The target is a band gap on the k-point mesh of 1.13 eV, within 0.10 eV. There are 12 crystals of space group Cmcm to choose from. Each is calculated in turn with PBE+U in VASP. A gap below 0.1 eV counts as zero. The mean atomic mass is known for all candidates. It is listed below.

| candidate | mean atomic mass (u) |
|---|---|
| KZrMnF7 | 32 |
| V2RhO5 | 36 |
| CsLiCrO3 | 40 |
| Rb4YCoO5 | 52 |
| EuGaSn | 113 |
| La2YMn2O7 | 49 |
| NaFeF3 | 27 |
| Na3MnPdO4 | 33 |
| BaSr2MnF10 | 40 |
| EuMn2SiC | 60 |
| Mg2FeOF4 | 25 |
| Gd2Mo4Si3C3 | 68 |

For crystals of space group Cmcm, earlier results link the mean atomic mass and the band gap on the k-point mesh. A higher mean atomic mass mostly means a smaller band gap on the k-point mesh. The choice of candidates follows this rule. For Gd2Mo4Si3C3, the first candidate, the calculated band gap on the k-point mesh is 0.00 eV. This is too low, so the next candidate has a lower mean atomic mass: Rb4YCoO5, with 52 u. It gives 1.17 eV. This is the crystal we were looking for. No more candidates are needed.